Setting the volume per atom of CuO (P4_2/mmc) through the pressure

The volume per atom of CuO (P4_2/mmc) is to be brought to 10.927 Å³, within 0.040 Å³. The required pressure is found by runs with CHGNet 0.3.0, done in the chgnet package. Only the settings 0, 2, 4, 6 and 8 GPa are available for runs.

The starting point is 0 GPa. There, 11.116 Å³ is found. The present value is too high. The side to search is set by a known relation: pressure lowers the volume per atom. Accordingly 4 GPa is used. It yields 10.768 Å³. The last two runs are joined by a straight line. It meets the target at about 2.2 GPa. At 2 GPa, the nearest setting, 10.935 Å³ is found. This is within the tolerance, and the search ends.